Which of 11 crystals that contain magnesium has a maximum zone-centre phonon frequency without LO shift of 800 cm⁻¹, within 20 cm⁻¹? We answer this by calculating one candidate at a time with PBE in the unnamed plane-wave code. Previous calculations provide the volume per atom of all candidates, and we summarise them in the table that follows.

```json
[
  {"candidate": "Mg4Zn3O7", "structure": "C2/m", "volume per atom (Å³)": 9.85},
  {"candidate": "MgZn", "structure": "Pmma", "volume per atom (Å³)": 17.99},
  {"candidate": "MgCdTe2", "structure": "Cm", "volume per atom (Å³)": 35.37},
  {"candidate": "Mg5ZnS6", "structure": "R3", "volume per atom (Å³)": 22.61},
  {"candidate": "Y3Mg4Sc", "structure": "Im-3m", "volume per atom (Å³)": 26.49},
  {"candidate": "MgO", "structure": "rock salt", "volume per atom (Å³)": 9.62},
  {"candidate": "MgPb4Te2Se3", "structure": "R3m", "volume per atom (Å³)": 30.23},
  {"candidate": "Mg2ZnO3", "structure": "P-3m1", "volume per atom (Å³)": 9.80},
  {"candidate": "Mg3ZnIn2", "structure": "P-62m", "volume per atom (Å³)": 22.49},
  {"candidate": "Mg6Zn2AlN", "structure": "P4/mmm", "volume per atom (Å³)": 21.65},
  {"candidate": "Sr2MgWO6", "structure": "I4/m", "volume per atom (Å³)": 12.71}
]
```

To guide the choice, we rely on a trend seen in earlier results for crystals that contain magnesium: where the volume per atom is larger, the maximum zone-centre phonon frequency without LO shift is mostly lower.

The first candidate is MgCdTe2. Its maximum zone-centre phonon frequency without LO shift comes out as 251 cm⁻¹.

Since we are below the target, we move to a smaller volume per atom. Sr2MgWO6, at 12.71 Å³, gives 811 cm⁻¹.

The search is complete: this is the crystal we were after, found after two runs.